Searching crystals of three elements for a set Young's modulus

Of 13 crystals of three elements, we looked for one with a Young's modulus of 88.76 GPa to within 6.00 GPa, calculating the Young's modulus with PBEsol in VASP for one candidate at a time.

From earlier calculations, the candidates had the following values of mean nearest-neighbour distance:

```
candidate         structure  mean nearest-neighbour distance (Å)
Li2MgTl             Heusler                                 2.89
LuMg3Sc2              P-3m1                                 3.10
KZnSb                P4/nmm                                 2.99
CdSiP2                I-42d                                 2.33
Ba3SrCl8              Pm-3m                                 3.05
MgCo3C                Pm-3m                                 2.02
VWSi           half-Heusler                                 2.53
TiPtSi         half-Heusler                                 2.53
Al3InAs4                R3m                                 2.47
Mg4Te3Se              P-4m2                                 2.71
Sc3PbB                Pm-3m                                 2.51
K3BrO                 Pm-3m                                 2.80
CsMnH3     cubic perovskite                                 2.23
```

Among crystals of three elements, earlier results had shown that the Young's modulus was mostly lower where the mean nearest-neighbour distance was larger. We used this to pick candidates.

1. The first candidate was CdSiP2, with a Young's modulus of 104.23 GPa.
2. This was too high, so the next candidate had a larger mean nearest-neighbour distance: Al3InAs4, at 2.47 Å. It gave 90.44 GPa.

This was the crystal being looked for, and the search ended there.